Search among films that contain sulfur for a given electron affinity

One candidate at a time, the electron affinity of 11 films that contain sulfur is calculated with PBE in CP2K 2026.2 until one lies within 0.1 eV of 4.6 eV. Earlier calculations give the mean nearest-neighbour distance of each candidate, as listed below.

| candidate | crystal structure | film | mean nearest-neighbour distance (Å) |
|---|---|---|---|
| BaS(110) | rock salt | 15.7 Å | 3.1485 |
| AlCuS2(110) | I-42d | 9.4 Å | 2.2470 |
| PtSnS(001) | P2_13 | 9.2 Å | 2.4359 |
| Sn2Pb3S5(001) | – | 15 Å, Sn at the surface | 2.8203 |
| BaSnS2(010) | – | 12 Å, Ba at the surface | 2.7332 |
| Pb3Se2S(001) | Immm | 13.0 Å | 2.8685 |
| Sn2SeS(11-20) | R-3m | 8.4 Å | 2.7217 |
| Rh2S3(0001) | – | 8 Å, Rh at the surface | 2.2924 |
| YPbPS(110) | P4/mmm | 8.7 Å | 2.8264 |
| AgGaS2(110) | I-42d | 8.2 Å | 2.3261 |
| Rh4Ir2S9(0001) | – | 8 Å, Ir at the surface | 2.2806 |

Earlier results for films that contain sulfur show that those with a larger mean nearest-neighbour distance mostly have a smaller electron affinity, and this guides the choice. A first calculation, for YPbPS(110), yields an electron affinity of 3.1 eV. The value lies below the target, so the search turns to a smaller mean nearest-neighbour distance and takes PtSnS(001), at 2.4359 Å. This gives 4.6 eV. Its value matches the target of 4.6 eV within the tolerance, so the search ends here.